# Matching a required linear thermal expansion coefficient at 300 K among crystals of space group P4/mmm

Which of 10 crystals of space group P4/mmm reaches a linear thermal expansion coefficient at 300 K of 5.0 ×10⁻⁶/K, within 0.3 ×10⁻⁶/K? Candidates are calculated one after another with PBEsol in VASP.

The Debye temperature of each candidate is known from earlier calculations and is listed below.

| candidate | elastic Debye temperature (K) |
|---|---|
| CaPbS2 | 289.4 |
| AlCuPt2 | 352.5 |
| CoNiSi4 | 579.7 |
| ZrHf3N4 | 544.4 |
| CsRbBr2 | 123.4 |
| TiGa | 456.3 |
| ScTiN2 | 944.5 |
| LuBi2IO4 | 276.4 |
| Sr2CaSbN | 344.7 |
| Ta3NbC4 | 606.1 |

The choice is guided by earlier results for crystals of space group P4/mmm: where the Debye temperature is higher, the linear thermal expansion coefficient at 300 K is mostly smaller.

Starting with AlCuPt2, the calculated linear thermal expansion coefficient at 300 K is 9.8 ×10⁻⁶/K.

To bring the value down, TiGa (Debye temperature 456.3 K, so higher) is tried: 11.2 ×10⁻⁶/K.

The rule of thumb fails for TiGa: its result is further from the target. Factors besides Debye temperature play a part. CoNiSi4 follows, chosen for its higher Debye temperature of 579.7 K. Result: 8.3 ×10⁻⁶/K.

The value is too high. Ta3NbC4, whose Debye temperature is higher at 606.1 K, gives 5.2 ×10⁻⁶/K.

This is close enough to 5.0 ×10⁻⁶/K. The crystal sought has been found after four runs.